Finding the biaxial strain in the (0001) plane that gives BP (P-6m2) a target volume per atom

This section searches for the biaxial strain in the (0001) plane at which BP (P-6m2) has a volume per atom of 16.16 Å³, within 0.06 Å³. The runs use GFN1-xTB in tblite. The data set covers -2, -1, 0, +1 and +2 % and no intermediate settings.

The first run, at -1 %, gives 15.62 Å³. The value so far is too low. Since stretching a crystal usually gives it more volume, the next run uses +1 %, which gives 16.19 Å³. This is within the tolerance, so the search ends here.